The aim is to find, among 10 films that contain copper, one with a surface energy of 1.655 J/m² (tolerance 0.060 J/m²). Each candidate is calculated in turn with LDA in Quantum ESPRESSO 7.5.

From earlier calculations, the candidates have the following mean nearest-neighbour distances:

```
candidate       crystal structure    film  mean nearest-neighbour distance (Å)
AlInCu2O4(010)               C2/m   4.5 Å                                1.825
Cu2IN(100)                  I-4m2   3.5 Å                                1.924
Cu2Au(11-20)            CdI2 type   4.1 Å                                2.445
Al2Cu(100)                 I4/mcm  11.9 Å                                2.461
MgCuO2(001)              I4_1/amd   9.1 Å                                1.994
TiNiCu(110)                  I4mm   6.5 Å                                2.428
BaSrCuO3(010)                Imm2   4.0 Å                                2.064
Fe2CoCu(110)                 Pmmm   8.0 Å                                2.384
Cu4Au(10-11)                 R-3m   6.9 Å                                2.442
Cu2O(111)                   Pn-3m   7.2 Å                                1.808
```

Following earlier results for films that contain copper, in which a larger mean nearest-neighbour distance mostly came with a higher surface energy, the choice is made accordingly.

First up is Cu4Au(10-11): 1.590 J/m².

Below the target, hence Al2Cu(100) next, whose mean nearest-neighbour distance of 2.461 Å is larger. Result: 1.616 J/m².

The target, 1.655 J/m², is met within tolerance, so the search ends with this crystal after two runs.